Finding the pressure that gives TiNb4VN6 (Pmm2) a chosen density

For TiNb4VN6 (Pmm2), the density is to be brought to 7.853 g/cm³ within 0.010 g/cm³ by choosing the pressure. Runs use PET-OMAD-S in UPET. The available settings are 0, 4, 8 and 12 GPa, and no others.

At 0 GPa, the first calculation gives 7.643 g/cm³. 8 GPa is tried next because the value so far is too low and pressure raises the density. The result is 7.847 g/cm³. That is within the tolerance, so the search ends here.